Finding the biaxial strain in the (010) plane that gives WMo3N4 (P2/m) a chosen density

The task is to find the biaxial strain in the (010) plane at which WMo3N4 (P2/m) has a density of 10.891 g/cm³, to within 0.030 g/cm³. The calculations use PET-OMAD-S in UPET. Only the following settings are available for runs: -1.2, 0, +1.2 and +2.4 %.

The run at +1.2 % comes first and gives 10.985 g/cm³.

Our current result is too high. We know that stretching a crystal usually lowers its density, and this tells us to move to +2.4 %. There the value is 10.812 g/cm³.

The available settings +1.2 % and +2.4 % are neighbours, and the target of 10.891 g/cm³ lies between their results, yet neither result is within the tolerance. The closest of the two is +2.4 %, with 10.812 g/cm³. A straight line between the two results reaches the target at about +1.9 %.